The search runs over 13 crystals of space group R32. The target maximum zone-centre phonon frequency without LO shift is 432.6 cm⁻¹, within 30.0 cm⁻¹. One candidate at a time gets a PBE calculation in Quantum ESPRESSO. First, the known values. Earlier calculations give each candidate's mean nearest-neighbour distance, as listed here.

```
candidate   mean nearest-neighbour distance (Å)
Sr2SiCO6                                   1.65
MgGeO3                                     1.95
ScGaO3                                     2.01
SnO2                                       1.96
NaNO3                                      1.51
GeO2                                       1.76
LaYAl2O6                                   2.01
V3S2                                       2.28
LaLuAl2O6                                  1.99
GaInO3                                     2.05
CsBe2BO3F2                                 1.64
RbBe2BO3F2                                 1.62
ZnSnO3                                     2.05
```

Among crystals of space group R32, earlier results link the two properties. A larger mean nearest-neighbour distance mostly comes with a lower maximum zone-centre phonon frequency without LO shift. That guides the next choice.

We start with SnO2. The result is 814.8 cm⁻¹. That is too high. So we want a crystal whose mean nearest-neighbour distance is larger. We take V3S2, with a mean nearest-neighbour distance of 2.28 Å. It gives 440.2 cm⁻¹. This meets 432.6 cm⁻¹ within the tolerance. So the search has found its crystal.